**Candidates from crystals of space group C222 for a required mean nearest-neighbour distance**

Which of 13 crystals of space group C222 has a mean nearest-neighbour distance of 2.6422 Å, within 0.0400 Å? The mean nearest-neighbour distance is calculated with r2SCAN in VASP 6.6.1, one candidate at a time.

Each candidate's mean atomic mass, known beforehand, is listed below.

```
candidate  mean atomic mass (u)
ZrHf2GeO8                 54.07
Ti2NbMoO8                 34.38
NiCuSn8                  107.19
Zr2HfTiO8                 44.73
Ti2NbVGe8                 68.39
InPd2Ge                  100.07
Zr2TiSnO8                 39.75
HfVMo2O8                  45.78
Ti2CO6                    22.64
ZrTaV2Si8                 49.89
ZrGe2O6                   36.94
Hf3TaSi8                  78.42
Hg6Te4SeS                152.08
```

Past results for crystals of space group C222: where the mean atomic mass is higher, the mean nearest-neighbour distance is mostly larger too. Choosing candidates on that basis.

Began with Hf3TaSi8 and got 2.5912 Å.

Going to a higher mean atomic mass because the value is too low: NiCuSn8, mean atomic mass 107.19 u, result 2.7159 Å.

The last two results, joined by a straight line, meet the target at a mean atomic mass of about 90.19 u. Of the remaining crystals, InPd2Ge (100.07 u) is closest. It gives 2.6166 Å.

Match found: this is the crystal that was looked for. Search closed.